# Crystals of two elements with a chosen mean nearest-neighbour distance

Using VASP with mBEEF, the mean nearest-neighbour distance is calculated for one of 14 crystals of two elements after another, until one comes within 0.0300 Å of 1.7567 Å. Below is the mean atomic mass of each candidate, known beforehand.

```
candidate	structure	mean atomic mass (u)
CdS	rock salt	72.2
AlSe	Pnnm	53.0
CuPt	CsCl type	129.3
VMo3	Immm	84.7
Hf2C	R-3m	123.0
Rb2O	antifluorite	62.3
PtSb2	Pa-3	146.2
CdS	P6_3mc	72.2
SiO2	rutile	20.0
Ta2Pt	I4/mcm	185.7
Mo2P3	P-6m2	57.0
BaPb3	Cu3Au type	189.7
CuAg	Pmmn	85.7
CoNi	CsCl type	58.8
```

In earlier results for crystals of two elements, the ones with a higher mean atomic mass mostly had a larger mean nearest-neighbour distance as well. This serves as a guide for the search.

The first candidate is Ta2Pt, and its mean nearest-neighbour distance comes out as 2.6561 Å. Too high. Moving to a lower mean atomic mass, the next choice is CdS (rock salt) (72.2 u), which yields 2.7436 Å. Against the rule of thumb, CdS (rock salt) ends up further from the target. Clearly the mean atomic mass is not the only thing that matters here, so the search continues. Since the result is above the target, a crystal with a lower mean atomic mass comes next. SiO2, at 20.0 u, gives 1.7537 Å. This crystal is within the tolerance, and the search is complete.